### Finding the biaxial strain in the (010) plane that gives TaNbP2 (Imm2) the wanted strain normal to the plane

The target was a strain normal to the plane of -1.427 % for TaNbP2 (Imm2), with a tolerance of 0.200 %, and the setting to find was the biaxial strain in the (010) plane. All runs used PBE in VASP. Runs were possible at -2.4, -1.2, +1.2 and +2.4 % and at no other settings.

The first run, at -1.2 %, gave 1.062 %. With the result too high, I used the fact that a crystal that is stretched in a plane usually gets thinner across it to pick the side of the next step. +2.4 % gave -1.934 %. The target was bracketed by the runs at -1.2 % and +2.4 %. A run at +1.2 %, between those, gave -0.972 %. The search ended without a match. -1.427 % lay between the results for the neighbouring settings +1.2 % and +2.4 %, yet both missed it by more than the tolerance. I reported +1.2 %, which gave -0.972 %, as the closest. Linear interpolation between the two put the target at roughly +1.8 %.